The aim here is to find the pressure at which ScNi2 (cubic Laves) has a mean nearest-neighbour distance of 2.550 Å, give or take 0.002 Å, using calculations with r2SCAN in VASP. The choice is limited, as the calculations can be carried out only at 0, 2.5, 5 and 10 GPa.

The opening run is made at 0 GPa and returns 2.563 Å.

At this point the value is too high. It is well established that pressure usually brings the atoms closer together, so 5 GPa is the sensible next step. It gives 2.537 Å.

If the last two results are joined by a straight line, the target lies at about 2.5 GPa. The nearest setting available, 2.5 GPa, gives 2.550 Å.

That lies within the tolerance, and no further runs are needed.